We want to find which of 11 crystals of four elements has an effective electron mass of 0.75 mₑ, within 0.08 mₑ. We calculate the effective electron mass for one candidate at a time with revPBE in VASP 6.6.1. Before these calculations, we relax the crystal structures with PBEsol. Each candidate's band gap is known from earlier calculations. The values are as follows.

```
candidate           band gap (eV)
Al2SiGeO7 (Cm)              3.832
AlCuC2O6 (R-3)              1.386
NaAuRe2O8 (I-4)             1.302
LaScSi2O7 (C2)              4.840
HfSiGe2O8 (Cmm2)            2.364
AlGaInAs3 (Pc)              0.596
Ga2SiGeO7 (Cm)              3.222
SrCaHf2O6 (P4/mmm)          3.785
In2SiGeO7 (Cm)              2.655
Sc2SiGeO7 (Cm)              4.591
Sc2GaIn2N5 (R3m)            1.061
```

To choose the next candidate, I rely on earlier results for crystals of four elements: those with a larger band gap mostly have a larger effective electron mass.

The first candidate is Sc2GaIn2N5, and its effective electron mass is 0.38 mₑ. Since the last value is too low, the next candidate is AlCuC2O6, with a larger band gap of 1.386 eV. We obtain 1.21 mₑ. A straight line through the last two results places the target at a band gap of about 1.206 eV. Of the remaining candidates, NaAuRe2O8 comes closest (1.302 eV), and it gives 0.75 mₑ. This matches 0.75 mₑ within the tolerance, so the search ends here after three runs.